The aim is to identify, among 15 crystals that contain sodium, one whose mean nearest-neighbour distance equals 2.9816 Å within 0.0500 Å. Each candidate is calculated separately in UPET using PET-OMat-S+D3(BJ). The table below gives the known mean atomic mass for every candidate.

<table>
<tr><th>candidate</th><th>mean atomic mass (u)</th></tr>
<tr><td>NaNbS2 (P6_3/mmc)</td><td>45</td></tr>
<tr><td>NaBr (rock salt)</td><td>51</td></tr>
<tr><td>NaF (rock salt)</td><td>21</td></tr>
<tr><td>Na2TaNO6 (R32)</td><td>34</td></tr>
<tr><td>Na3PS4 (P-42_1c)</td><td>29</td></tr>
<tr><td>Na3SbS3 (R3c)</td><td>41</td></tr>
<tr><td>KNa2CuO2 (I4mm)</td><td>30</td></tr>
<tr><td>Na2Pb2I3Cl3 (P-4m2)</td><td>95</td></tr>
<tr><td>Na6AsPS8 (P-4)</td><td>31</td></tr>
<tr><td>Na3Sb (Fm-3m)</td><td>48</td></tr>
<tr><td>NaInSe2 (I-42d)</td><td>74</td></tr>
<tr><td>KNaNiF4 (I4mm)</td><td>28</td></tr>
<tr><td>K4NaCl5 (C2/m)</td><td>36</td></tr>
<tr><td>Na3VO4 (I-42m)</td><td>23</td></tr>
<tr><td>NaBiO2 (P6_3/mmc)</td><td>66</td></tr>
</table>

The search is guided by earlier results for crystals that contain sodium: in these, a higher mean atomic mass is mostly accompanied by a larger mean nearest-neighbour distance.

Calculated first, NaF gives a mean nearest-neighbour distance of 2.3113 Å.

With the value too low, NaBr is chosen next for its higher mean atomic mass of 51 u. The calculation returns 2.9469 Å.

The result is within the tolerance, and the search ends with this crystal.